I need the share of Ge replaced by Sn at which Si5Ge3 (Amm2) has a density of 3.676 g/cm³, with a tolerance of 0.030 g/cm³. To find it I ran LDA calculations in CP2K at several settings. The settings open to me are 0, 33.3, 66.7 and 100 %. Nothing in between can be run.

My first setting was 66.7 %, which gives 4.103 g/cm³. That is too high, and one run does not tell me which direction to go, so I tried 100 % next. It gives 4.287 g/cm³. That step went the wrong way, so I switched to 33.3 % on the other side. It gives 3.889 g/cm³. That step went the right way but not far enough, so I moved on to 0 %. It gives 3.659 g/cm³. That is within tolerance, so I stopped there. If I interpolate between the runs, 3.676 g/cm³ itself would fall at about 2.5 %.

Below is a summary of each run mentioned so far, kept in the order they were made.

| share replaced (%) | density (g/cm³) |
|---|---|
| 66.7 | 4.103 |
| 100 | 4.287 |
| 33.3 | 3.889 |
| 0 | 3.659 |